### Search over the biaxial strain in the (100) plane for a target mean nearest-neighbour distance in Co5Pd3 (Pm)

At which biaxial strain in the (100) plane does Co5Pd3 (Pm) attain a mean nearest-neighbour distance of 2.450 Å (tolerance 0.001 Å)? This is addressed with PBEsol calculations performed in VASP 6.6.1. Calculations are available only at the following settings: -1, -0.5, 0, +0.5 and +1 %.

An initial run at 0 % gives 2.464 Å. The result so far is too high. Given that stretching a crystal usually moves its atoms apart, -0.5 % is chosen next and yields 2.458 Å. A straight line through the last two runs reaches the target at about -1.17 %. The nearest available setting, -1 %, gives 2.450 Å. This lies within the tolerance, and the search ends.